Selecting among crystals of space group C2/m by band gap

Out of 16 crystals of space group C2/m, one with a band gap of 2.882 eV is wanted, within 0.100 eV. The band gap of each candidate is calculated separately, with GLLB-SC in GPAW 26.7.0. Structural relaxation was done in advance with r2SCAN, and these calculations start from the relaxed structures. The following table gives the mean atomic mass of every candidate. These values are known beforehand.

| candidate | mean atomic mass (u) |
|---|---|
| TaNbO5 | 50.55 |
| Si3SnO8 | 27.58 |
| Sc2AlInN4 | 35.97 |
| Ba4NbInO8 | 63.22 |
| CdPb3Se4 | 131.24 |
| Mg5ZnS6 | 31.61 |
| ScInCu2O4 | 43.86 |
| HgSn2C3N6 | 46.51 |
| GaInS3 | 56.14 |
| KSb2 | 94.21 |
| Ge4Te3Se | 94.04 |
| Na3In2CoO6 | 37.79 |
| Pb3TeSe2 | 151.19 |
| ZrHfSn2S8 | 63.63 |
| AlIn3N4 | 53.43 |
| SiGe3O8 | 31.16 |

Since earlier results for crystals of space group C2/m mostly pair a higher mean atomic mass with a smaller band gap, the mean atomic mass of each candidate serves as a guide to its band gap.

We start with SiGe3O8, which gives 4.457 eV. This is too high, so the next candidate has a higher mean atomic mass: ZrHfSn2S8, whose mean atomic mass is 63.63 u. It gives 1.295 eV. A linear estimate puts the target at a mean atomic mass of about 47.33 u. Of the remaining crystals, HgSn2C3N6 comes closest with 46.51 u, and its calculation gives 2.908 eV. This crystal meets the requirement, and the search ends here.